Here we want to know what pressure brings the density of states near the Fermi level of CoNiTe2 (P-3m1) to 0.762 states/eV per atom, within a tolerance of 0.007 states/eV per atom. Each step is a calculation with PBE using Quantum ESPRESSO. You cannot pick any value you like here. Runs are possible at 0, 5, 10 and 20 GPa, and at no other settings.

The first calculation, at 0 GPa, gives 0.811 states/eV per atom. The first run already used a setting at the end of the range, and its value came out too high. That leaves only the settings on one side of it, so the next run uses 10 GPa. It gives 0.719 states/eV per atom. A straight line through the last two runs reaches the target at about 5.3 GPa. The nearest available setting is 5 GPa, which gives 0.759 states/eV per atom. We are now within the tolerance, which ends the search after three runs.